Which of 15 crystals that contain nitrogen has a density of 15.1 g/cm³, within 0.4 g/cm³? We calculate the density with LDA in the unnamed code, one candidate after another. The table below lists the known mean atomic mass of every candidate.

```
candidate,structure,mean atomic mass (u)
Hf5GeN8,I-4,76.94
YAl2N3,P-3m1,30.82
Mn2CrGaN,Pmm2,49.12
ScTiN2,P4/mmm,30.21
MnN,I4/mmm,34.47
MgMoN2,P6_3/mmc,37.07
HfTi3N4,Pm-3m,47.26
Al3B5N8,P3m1,15.44
TaN,NiAs type,97.48
GaIn3N4,P3m1,58.78
HfWCN,Pmn2_1,97.09
InAlN2,P3m1,42.45
Al3InN4,Pmmm,31.47
Hf2MoN3,Immm,82.49
Hf5WMo2N8,Pm,86.27
```

The choice follows a trend from earlier results for crystals that contain nitrogen: where the mean atomic mass is higher, the density is mostly higher as well. The first candidate is ScTiN2, and its density comes out as 5.1 g/cm³. The value falls short of the target, so we move to TaN, whose mean atomic mass of 97.48 u is higher. It gives 15.6 g/cm³. The last two results, joined by a straight line, point to a mean atomic mass of about 94.28 u. Among the candidates left, HfWCN with 97.09 u is nearest, and its result is 14.9 g/cm³. The value lies within the tolerance, so this is the crystal in question and no further candidates need checking.